The aim is to find, among 15 crystals that contain indium, one with a volume per atom of 24.11 Å³, give or take 0.80 Å³. Candidates are calculated one by one with PET-OMat-S+D3(BJ) in UPET.

For every candidate, the mean atomic mass is known in advance, as the table shows.

```
candidate,structure,mean atomic mass (u)
InAgSe2,I-42d,95.2
Sc6GaIn2N9,P-31m,38.6
Al2Ga5InP8,Cm,47.8
In6Te2Se3S,Cm,101.1
GaIn3Sb2As2,Pmm2,100.9
Ga6In2Se5S3,P3m1,71.2
In2AsN,Pmn2_1,79.6
In2BiSbTe6,Cm,132.6
Ga2InAs3,P3m1,79.8
InPS4,I222,45.7
ScGaInN3,P3m1,45.3
K3InCl6,Fm-3m,44.5
Mg2In2Te2Se3,P-3m1,85.6
AlGaIn2N4,Fmm2,47.8
InBr3,C2/m,88.6
```

Among crystals that contain indium, a higher mean atomic mass has mostly gone with a larger volume per atom in earlier results. That is used here to pick candidates.

Candidate one is Sc6GaIn2N9, and it gives 11.38 Å³.

Below target. Next is InBr3, chosen for its higher mean atomic mass (88.6 u), and it gives 31.49 Å³.

Joining the last two results with a straight line suggests a mean atomic mass near 70.3 u. Among those left, Ga6In2Se5S3 is nearest with 71.2 u. It comes out at 24.53 Å³.

That matches 24.11 Å³ closely enough, so this crystal is the one.